CoCu2Ag (P3m1) and the share of Co replaced by Ni needed for a target net spin moment per atom

To find where the net spin moment per atom of CoCu2Ag (P3m1) comes to 0.201 μB, within 0.010 μB, we vary the share of Co replaced by Ni and calculate each setting with r2SCAN in VASP 6.6.1. Each candidate setting must come from this list: 0, 25, 50 and 75 %.

The first run, at 50 %, gives 0.324 μB. We are above the target but cannot yet tell which way to move, so the next run uses 75 % and returns 0.207 μB. This result lies close enough to the target of 0.201 μB, and the search ends after two runs.